**Band gap of MgO (rock salt) as a function of thickness of a film with (001) faces**

The question is which thickness of a film with (001) faces brings the band gap of MgO (rock salt) to 3.567 eV, within 0.010 eV. It is answered by PBE calculations carried out with VASP. Runs are available at 4.3, 6.4, 8.5 and 10.6 Å and at no intermediate or further settings.

The run at 6.4 Å is the first and gives 3.427 eV. The first value is under the target. To find which way to go, 8.5 Å is tried next, which gives 3.521 eV. The direction was right, but a larger step is needed. At 10.6 Å, the result is 3.572 eV. This is sufficiently close to the target of 3.567 eV, so the search ends after three runs.

For reference, the runs described above are collected in the table below in the order in which they were made.

```
thickness (Å),band gap (eV)
6.4,3.427
8.5,3.521
10.6,3.572
```